## Finding a bulk modulus match among crystals of space group Pmn2_1 that contain sulfur

Which of 8 crystals of space group Pmn2_1 that contain sulfur has a bulk modulus of 32.71 GPa, within 5.00 GPa? Candidates are calculated one by one with PET-OMAD-S in UPET. For each candidate, volume per atom is already known from earlier calculations:

```
candidate    volume per atom (Å³)
GaInS2                      21.35
Zn2GaAgS4                   20.07
GaInTeS                     25.28
FeSeS                       14.41
GaAgHg2S4                   23.06
Ta2Nb2TeC2S                 14.58
CdAg2SnS4                   23.77
CuAgAs2S2                   20.72
```

Earlier results for crystals of space group Pmn2_1 that contain sulfur show that a larger volume per atom mostly comes with a lower bulk modulus. This guides the choice of candidate. Starting with Ta2Nb2TeC2S, the bulk modulus comes out as 210.52 GPa. This is too high, so a crystal with a larger volume per atom comes next: GaInTeS, whose volume per atom is 25.28 Å³. It gives 28.79 GPa. This crystal is the one the search was looking for.